This search goes through 14 crystals of four elements to find one with a shear modulus of 34.72 GPa within 0.60 GPa. The calculations use Stillinger-Weber in LAMMPS, one crystal at a time.

The table below gives the mean nearest-neighbour distance of the candidates, as obtained in earlier calculations.

| candidate | mean nearest-neighbour distance (Å) |
|---|---|
| Hg4Te2SeS (P1) | 2.63 |
| Zn3Cd2SeS4 (Cm) | 2.40 |
| ZnHg3SeS3 (Pm) | 2.46 |
| Cd2Hg6Se3S5 (P3m1) | 2.55 |
| Zn7HgSe7S (Pm) | 2.44 |
| Cd3Hg2Te4S (Cm) | 2.69 |
| Zn2Hg3Se2S3 (Cm) | 2.43 |
| Cd5HgTe3Se3 (Cm) | 2.67 |
| ZnCd3HgTe5 (Cm) | 2.74 |
| Zn2Cd3Se3S2 (Cm) | 2.45 |
| Zn2Cd2HgTe5 (Cm) | 2.70 |
| Hg4TeSe2S (P-42m) | 2.61 |
| CdHg3TeS3 (P3m1) | 2.56 |
| Zn4CdTe4S (Imm2) | 2.55 |

Since earlier results for crystals of four elements show that a larger mean nearest-neighbour distance mostly goes with a lower shear modulus, the mean nearest-neighbour distance serves as a guide in this search.

For Zn2Cd2HgTe5, the first crystal calculated, the result is 19.41 GPa.

This is too low, so a crystal with a smaller mean nearest-neighbour distance is next: Zn3Cd2SeS4, whose mean nearest-neighbour distance is 2.40 Å. It gives 34.36 GPa.

This crystal therefore meets the requirement, which completes the search.